Finding the share of Ba replaced by Sr that gives BaAlGeH (P3m1) a chosen lattice parameter a

In this search, the setting that changes is the share of Ba replaced by Sr, and the goal is a lattice parameter a of 4.33 Å for BaAlGeH (P3m1), within 0.01 Å. All runs use PET-OMAD-S in UPET 0.3.1. Only the following settings can be computed: 0, 33.3, 66.7 and 100 %.

A first calculation at 100 % yields 4.23 Å. The first run already used a setting at one end of the available range, and its result came out too low. That leaves only settings on one side to try, so the next run uses 33.3 %. It gives 4.30 Å. Following a straight line through the latest two runs leads to roughly 5 %. At 0 %, the closest setting, the value is 4.33 Å. This result is within the tolerance, which brings the search to an end.